The aim is to identify, among 9 crystals of space group C2 that contain oxygen, one with a density of 5.49 g/cm³ within 0.09 g/cm³, and to this end the candidates are calculated one at a time with SevenNet-0 in SevenNet. For all candidates the mean atomic mass is known in advance, as the following table shows.

```
candidate,mean atomic mass (u)
Fe2TeSO8F2,31.24
CdSi2PbO7,44.34
CdSi2SnO7,36.30
Si2GeSnO8,31.29
Li2TaNbO6,38.37
CdSi2GeO7,32.11
TiSi3O8,21.68
HfCdSi2O7,41.73
LaYNb2O8,45.13
```

Earlier results for crystals of space group C2 that contain oxygen show that those with a higher mean atomic mass mostly have a higher density, and this trend guides the choice of candidates.

1. The first crystal calculated is Li2TaNbO6, which gives 5.11 g/cm³.
2. This falls short of the target, and the search therefore turns to a crystal with a higher mean atomic mass, namely CdSi2PbO7 (44.34 u). Its result is 5.64 g/cm³.
3. Drawing a straight line through the two most recent results places the target near a mean atomic mass of 42.65 u, so HfCdSi2O7, the closest of those left at 41.73 u, is calculated next and yields 5.52 g/cm³.

It follows that this is the crystal being looked for, found after three runs.